Finding the thickness of a film with (100) faces that gives RbGeCl3 (P2_1/m) a chosen minimum direct gap

The thickness of a film with (100) faces is varied until the minimum direct gap of RbGeCl3 (P2_1/m), calculated with PBEsol in GPAW, lies within 0.01 eV of 3.73 eV. The choice is limited to 5.5, 10.9, 16.4 and 21.9 Å, since runs are possible only there.

The search starts at 21.9 Å, which gives 3.65 eV. Too low at the end of the range: the first run leaves only one side to search. Running 10.9 Å next gives 3.73 eV. The search therefore ends, since the result is within the tolerance.